**Selecting among sheets that contain selenium by electron affinity**

We look for a crystal with an electron affinity of 4.49 eV, within 0.07 eV, among 12 sheets that contain selenium. Candidates are calculated one at a time with r2SCAN, using GPAW. Structural relaxation was done in advance with PBE+D3(BJ), and these calculations start from the relaxed structures. Previous calculations provide the band gap for all candidates, summarised here.

<table>
<tr><th>candidate</th><th>form</th><th>band gap (eV)</th></tr>
<tr><td>WSe2</td><td>single layer</td><td>1.79</td></tr>
<tr><td>MoSeS</td><td>2 layers</td><td>0.95</td></tr>
<tr><td>Bi2Se3</td><td>single layer</td><td>1.25</td></tr>
<tr><td>PtSe2</td><td>2 layers</td><td>0.36</td></tr>
<tr><td>Bi2Te2Se</td><td>turned 180°, Te over Te</td><td>0.98</td></tr>
<tr><td>Hf3Te2SeS3</td><td>single layer</td><td>0.39</td></tr>
<tr><td>GaSe</td><td>single layer</td><td>2.56</td></tr>
<tr><td>Sb2Te2Se</td><td>3 layers</td><td>0.36</td></tr>
<tr><td>SnSe2</td><td>parallel, Se over a deeper Se</td><td>0.94</td></tr>
<tr><td>GeSnSe4</td><td>2 layers</td><td>0.36</td></tr>
<tr><td>InSe</td><td>turned 180°, Se over In</td><td>1.46</td></tr>
<tr><td>HfSe2</td><td>parallel, Se over a deeper Se</td><td>0.75</td></tr>
</table>

Among sheets that contain selenium, a larger band gap has mostly gone together with a smaller electron affinity in earlier results, and the search uses this to choose the next candidate.

1. First, HfSe2 is calculated, giving 5.03 eV.
2. That is too high. A candidate with a larger band gap is needed, so Bi2Se3 (1.25 eV) comes next and gives 4.93 eV.
3. This is too high, so the next candidate has a larger band gap: InSe, whose band gap is 1.46 eV. It gives 4.48 eV.

The result lies within the tolerance, which makes this the crystal the search set out to find.